Finding the right biaxial strain in the (0001) plane for a chosen maximum atomic spin moment in HfCrSb2 (P-3m1)

Calculations with LDA, run in SIESTA, are used here to find the biaxial strain in the (0001) plane that brings the maximum atomic spin moment of HfCrSb2 (P-3m1) to 2.824 μB within 0.010 μB. Runs are possible at -1, 0, +1 and +2 %, and at no other settings.

Starting at 0 %, the calculation gives 2.856 μB. The value is above the target. With a single point the direction is unclear, so the next run is at +2 %, giving 2.700 μB.

One result at 0 % is on one side of the target, one at +2 % on the other. A run at +1 % in between gives 2.793 μB. Neither 0 % nor +1 % lands within the tolerance, although these neighbouring settings give results on either side of 2.824 μB. The nearer one is +1 %, with 2.793 μB. Interpolating in a straight line, the target would be reached at about +0.5 %.